Search over pressure for a target density in NiCu4AgSn2 (R3m)

Below, the pressure is varied for NiCu4AgSn2 (R3m) until its density lies within 0.03 g/cm³ of 9.65 g/cm³. The calculations were done in VASP 6.6.1 with PBEsol. Keep in mind that runs exist for 0, 2, 4 and 8 GPa only.

A first calculation at 0 GPa yields 9.50 g/cm³. The value so far is too low. Since pressure raises the density, the next run moves to 4 GPa, which gives 9.77 g/cm³.

The last two runs, joined by a straight line, point to about 2.2 GPa. The nearest available setting is 2 GPa. It gives 9.64 g/cm³. This meets the target within the tolerance. In total the search took three runs.